Selecting a crystal from films that contain gallium by its surface energy

Using PBEsol in Quantum ESPRESSO 7.5, I calculate the surface energy of 10 films that contain gallium one at a time until one reaches 0.98 J/m² within 0.06 J/m².

I list below the known mean nearest-neighbour distance of the candidates, as obtained in earlier calculations.

```
candidate        crystal structure    film  mean nearest-neighbour distance (Å)
GaInO3(10-10)             P6_3/mmc   8.6 Å                               1.9650
AlGa2As2N(100)                Imm2   3.7 Å                               2.1335
GaPN2O(010)                     Cm  17.6 Å                               1.6446
GaInP2(110)                  I-42d   6.0 Å                               2.3794
InGaZnO4(11-20)                R3m   8.3 Å                               1.9444
La2AlGaO6(100)                I4/m   5.4 Å                               1.9494
AlGaO3(110)                   C2/m  11.6 Å                               1.7785
GaAlN2(100)                  P-4m2  14.1 Å                               1.8882
GaBi(001)                   P4/nmm   4.7 Å                               2.9072
AlGaInN3(100)                 P2_1  14.7 Å                               1.9299
```

The choice follows what earlier results show for films that contain gallium, namely that the surface energy tends to fall as the mean nearest-neighbour distance rises.

The search begins with GaBi(001). Its surface energy is 0.32 J/m².

Below the target. A crystal with a smaller mean nearest-neighbour distance comes next, GaInP2(110) with 2.3794 Å, giving 0.82 J/m².

Drawing a straight line through the last two points, I expect the target near a mean nearest-neighbour distance of 2.2105 Å. I take AlGa2As2N(100), at 2.1335 Å the nearest one left, and get 0.63 J/m².

With AlGa2As2N(100) the result went the wrong way, which shows that the mean nearest-neighbour distance is not the only factor. I carry on. A result that is too low calls for a smaller mean nearest-neighbour distance. The candidate La2AlGaO6(100) has 1.9494 Å. It yields 1.11 J/m².

Linear estimate from the last two runs: a mean nearest-neighbour distance of about 1.9993 Å. Of those left, GaInO3(10-10) (1.9650 Å) is nearest and gives 1.01 J/m².

The result lies within the tolerance, so this crystal is the one sought.